Crystals that contain zinc: finding a crystal by its band gap

We have 9 crystals that contain zinc. We want one whose band gap is 4.86 eV, give or take 0.09 eV. Candidates are calculated one by one with PBEsol in GPAW 26.7.0. Each candidate's mean nearest-neighbour distance is already known from earlier work. Here they are.

```
candidate      structure  mean nearest-neighbour distance (Å)
CaZnF4              Cmmm                                2.064
ZnGa4               Ccce                                2.593
Ti2Zn             I4/mmm                                2.731
Zn3Se2S             Immm                                2.550
Zn4Cu2AuRh          Pmmm                                2.591
MgZnTe2               Cm                                2.669
ZnGa2S4              I-4                                2.308
LiZnAs      half-Heusler                                2.551
Zn3CdSe4            Amm2                                2.454
```

We use a rule from earlier results for crystals that contain zinc. A larger mean nearest-neighbour distance usually comes with a smaller band gap. This guides the choice.

ZnGa2S4 comes first. Its band gap is 2.25 eV. A smaller mean nearest-neighbour distance should bring the value up. So we try CaZnF4, at 2.064 Å. The result is 4.87 eV. That matches 4.86 eV. The search ends after two runs.